# Finding the share of Pt replaced by In at which PtTeSe (C2/m) reaches a given lattice parameter b

In this exercise, the share of Pt replaced by In is varied until the lattice parameter b of PtTeSe (C2/m) equals 3.945 Å within 0.003 Å. The values are calculated with rev-vdW-DF2 using CP2K 2026.2. Only the settings 0, 8.33, 12.5 and 25 % may be used for runs. Intermediate values are not accessible.

We begin at 12.5 %, which yields 3.976 Å. This value is too high. One run alone cannot show which way to go, so we next calculate at 25 %, with the result 4.002 Å. Since the last step went the wrong way, we reverse direction and try 0 %. This gives 3.943 Å. This lies within the tolerance of the target, and the search ends here after three runs. If the value is taken to vary linearly between the runs, the target of 3.945 Å itself corresponds to about 0.76 %.

The table that follows records each of the preceding runs, listed in the order in which they were carried out.

\begin{tabular}{lr}
\hline
share replaced (\%) & b (Å) \\
\hline
12.5 & 3.976 \\
25 & 4.002 \\
0 & 3.943 \\
\hline
\end{tabular}